Finding the pressure that gives CsInCl4 (P4_2/nmc) a chosen minimum direct gap

At which pressure does the minimum direct gap of CsInCl4 (P4_2/nmc) come to 3.47 eV, within 0.01 eV? Calculations with PBEsol in GPAW with local orbitals answer this. Runs are available only at the following settings: 0, 2, 4 and 8 GPa.

The first calculation is done at 0 GPa and comes out at 3.67 eV. A first run at the edge of the range gave too high a value. There is nothing further out to try, so the search moves inward to 4 GPa, which yields 3.47 eV. This is close enough to 3.47 eV, so no further runs are needed.